The question is which pressure brings the lattice parameter c of Al2PN (P3m1) to 5.70 Å, within 0.01 Å. Each run uses r2SCAN in VASP. Runs can be made at 0, 2.5, 5 and 7.5 GPa and at no other settings.

Starting at 2.5 GPa gives 5.73 Å. It is known that pressure usually shortens the lattice parameters. With the current value too high, the next setting is 7.5 GPa, giving 5.67 Å. A straight line through the last two runs reaches the target at about 5.0 GPa. The nearest available setting, 5 GPa, gives 5.70 Å. This is within tolerance of the target, 5.70 Å, and the search ends after three runs.